Question: which of these 12 crystals that contain germanium reaches an effective hole mass of 1.424 mₑ, within 0.090 mₑ? I answer it by calculating candidates one by one with r2SCAN in VASP 6.6.1. The structures used here had already been relaxed with PBEsol. The table below shows the band gap for every candidate, taken from earlier calculations.

| candidate | structure | band gap (eV) |
|---|---|---|
| ZrSi2GeO8 | Cmm2 | 3.118 |
| GeSnO4 | P2_1/m | 1.960 |
| SiGeSn2O8 | Immm | 2.235 |
| Si6GeSnO16 | C2/m | 4.231 |
| Ge2Bi2Te4Se | Cm | 0.372 |
| NaLiTa2Ge2O10 | C2 | 3.967 |
| ZrHfGe2O8 | I-4m2 | 4.932 |
| Si9GePb2C12 | P3m1 | 2.133 |
| Ti2GeSnO6 | Fm-3m | 1.529 |
| CaSc2Ge2 | P4mm | 0.374 |
| HfSi2GeO8 | Cmm2 | 3.375 |
| Ge5Te4S | Cm | 0.472 |

In earlier results for crystals that contain germanium, the effective hole mass is mostly larger when the band gap is larger. This tells me which candidate to try. First I calculate HfSi2GeO8: 1.691 mₑ. Too high. I move to a smaller band gap and choose ZrSi2GeO8 (3.118 eV), which gives 1.755 mₑ. This is against the rule of thumb: ZrSi2GeO8 lies further from the target. Other factors besides the band gap matter, so I keep searching. To bring the value down I need a smaller band gap, so I calculate SiGeSn2O8 (2.235 eV) and find 1.367 mₑ. Answer: SiGeSn2O8. Its value of 1.367 mₑ meets the target after three runs.